The search seeks, among 12 crystals that contain calcium, one with a formation energy of −0.56 eV/atom to within 0.10 eV/atom, calculating each candidate in turn with RPBE in SIESTA.

For each candidate, the volume per atom from earlier calculations is as follows.

| candidate | structure | volume per atom (Å³) |
|---|---|---|
| Ca2GaAuO4 | P4/mmm | 14.4 |
| CaPdBr6 | R-3 | 31.0 |
| CaSi | Cmcm | 24.4 |
| CaTi2PbO6 | P4/mmm | 12.4 |
| CaHg5 | P6/mmm | 25.2 |
| CaPdCl6 | R-3 | 26.1 |
| CaN2 | I4/mmm | 13.6 |
| CaPdF6 | R-3 | 14.9 |
| Ca2CrWO8 | I-4m2 | 15.4 |
| Ca2AlAuO4 | P4/mmm | 13.9 |
| CaY6Ag | P-6m2 | 32.2 |
| CaCrO4 | I4_1/amd | 14.7 |

Candidates are selected according to a trend among crystals that contain calcium: earlier results show that a larger volume per atom mostly goes with a higher formation energy.

For Ca2AlAuO4, the first candidate, the formation energy comes out as −1.76 eV/atom. Too low, so the search turns to a larger volume per atom, choosing CaSi (24.4 Å³), which gives −0.55 eV/atom. This crystal is therefore the one sought, and the search ends.